Here we look for the biaxial strain in the (0001) plane at which the minimum direct gap of SiP2O7 (P6_3/m) equals 7.96 eV, within 0.02 eV, based on HSE06@PBE calculations in GPAW. Each crystal structure had first been relaxed with PBEsol, and these calculations build on that. Runs are available only at the following settings: -2, -1, 0, +1 and +2 %.

Starting at 0 %, the calculation gives 8.13 eV.

That is too high. One run does not show which way to go, so a second run follows at +1 %. It gives 8.04 eV.

A linear estimate based on the last two runs suggests +1.9 %. Since +2 % is the nearest setting available, that is where the next run goes. It gives 7.95 eV.

That is within the tolerance, so the search ends here.